To find the biaxial strain in the (001) plane that gives HfTiO4 (P-42_1m) a volume per atom of 11.858 Å³ (within 0.010 Å³), I ran UPET 0.3.1 with PET-OMat-S at several settings. The calculations can only be done at -0.5, 0, +0.5 and +1 %, so those are the values to pick from.

At -0.5 %, the result was 11.610 Å³. The value is too low. From physics, stretching a crystal usually gives it more volume. So the next run uses 0 %. The result is 11.691 Å³. A straight line through the two latest results hits the target near +1.03 %. The nearest setting is +1 %, and there the result was 11.857 Å³. This lies within the tolerance of the target. The search took three runs.